**Choosing the biaxial strain in the (010) plane that gives OsB2 (Pmmn) a target density**

We want the biaxial strain in the (010) plane that brings the density of OsB2 (Pmmn) to 12.9 g/cm³, with a tolerance of 0.1 g/cm³. To find it, we run calculations with PBE in VASP 6.6.1 at several settings. Only the settings -1.2, 0, +1.2 and +2.4 % are open to us, so we work with these.

At +2.4 %, the first calculation gives 12.2 g/cm³.

So far the result is too low. Here it helps that stretching a crystal usually lowers its density. Following that, we move to +1.2 %, which gives 12.4 g/cm³.

Drawing a straight line through the last two points, we expect the target near -1.8 %. We run the closest setting, -1.2 %, and get 12.9 g/cm³.

The result falls within the tolerance, so the search is finished after three runs.